**Which biaxial strain in the (001) plane gives CdSiP2 (I-42d) the wanted band gap**

This entry looks for the biaxial strain in the (001) plane at which CdSiP2 (I-42d) has a band gap of 1.34 eV, within 0.02 eV. The runs use OFR2 in VASP. The settings that can be computed are -1.5, -0.75, 0, +0.75 and +1.5 %.

The search starts at 0 %. The result there is 1.42 eV.

The value is above the target. A second run at +1.5 % is needed to find the direction. It gives 1.28 eV.

The last two points, joined by a straight line, meet the target at about +0.86 %. The closest setting on offer is +0.75 %. There the value is 1.35 eV.

The search ends here, after three runs. The result is within the tolerance.

The complete set of runs is tabulated here in sequence.

```
strain (%),band gap (eV)
0,1.42
1.5,1.28
0.75,1.35
```